There are 10 indium-doped crystals that contain carbon to choose from. We want one whose change in volume per atom is 2.3 %, to within 0.1 %. The change in volume per atom is calculated for each candidate in turn, with UPET 0.3.1 at the PET-MAD-S 1.6 level. For each candidate, the distance to the site's neighbours is known from earlier calculations. The table lists these values.

| candidate | crystal structure | defect | mean distance to neighbours (Å) |
|---|---|---|---|
| Si4GeSn2C5 | Pm | In-doped, cell of 24 atoms | 2.37 |
| SnGeSiC | R3m | In-doped, cell of 28 atoms | 2.20 |
| Hf2SnC | P6_3/mmc | In-doped, cell of 32 atoms | 3.21 |
| TiSiC2 | P6_3mc | In-doped, cell of 32 atoms | 2.18 |
| VSiC2 | P3m1 | In-doped, cell of 32 atoms | 2.14 |
| Si2GeC | Pmm2 | In-doped, cell of 32 atoms | 2.26 |
| Si4Ge3C | P-43m | In-doped, cell of 32 atoms | 2.30 |
| TaSiC2 | P3m1 | In-doped, cell of 48 atoms | 2.17 |
| Ti3AlC | Pm-3m | In-doped, cell of 35 atoms | 3.01 |
| SnC | P6_3mc | In-doped, cell of 32 atoms | 2.23 |

The choice is guided by earlier results for indium-doped crystals that contain carbon. They show that a larger distance to the site's neighbours mostly comes with a smaller change in volume per atom. First up is In-doped Si4GeSn2C5, with a change in volume per atom of -0.3 %. This is too low. So we pick a crystal with a smaller distance to the site's neighbours: In-doped VSiC2, at 2.14 Å. It gives 3.1 %. A straight line through the last two points hits the target near a distance to the site's neighbours of 2.19 Å. The best remaining match is In-doped TiSiC2, at 2.18 Å. Its result is 2.6 %. Too high. We move to a larger distance to the site's neighbours and try In-doped Si2GeC (2.26 Å). The result is 2.3 %. The result is close enough to the target. So this crystal is the one we wanted.